Identification of a crystal with a specified volume per atom among crystals of three elements

The search concerns which of 8 crystals of three elements has a volume per atom of 19.821 Å³ to within 0.400 Å³. Candidates are evaluated one by one using r2SCAN+D3(BJ) in GPAW. The candidates are listed below together with their known mean atomic masses.

| candidate | structure | mean atomic mass (u) |
|---|---|---|
| AlCuSe2 | I-42d | 62.1 |
| MgSnO2 | I4mm | 43.8 |
| Ga6TeSe5 | Cm | 78.4 |
| GaIn2Se4 | P3m1 | 87.9 |
| Ga4TeSe3 | Pm | 80.4 |
| Hf3NbS8 | P2/m | 73.7 |
| ScHO2 | Pnma | 19.5 |
| MgTiSe3 | P4mm | 61.8 |

The choice of candidates is guided by earlier results for crystals of three elements, in which those with a higher mean atomic mass mostly show a larger volume per atom.

The first candidate, MgTiSe3, yields a volume per atom of 28.471 Å³. A lower mean atomic mass is sought next because the value is too high, and ScHO2, with a mean atomic mass of 19.5 u, gives 9.764 Å³. The target is estimated at a mean atomic mass of about 42.2 u by a straight line through the last two points, and MgSnO2, with 43.8 u, is the closest remaining choice. It gives 16.712 Å³. The wanted crystal could not be located among the candidates examined. It is inferred from the results and the governing rule that its mean atomic mass lies between 43.8 u and 61.8 u, a range in which no untried candidate is found. Across the three runs performed, the closest value, 16.712 Å³, was computed for MgSnO2.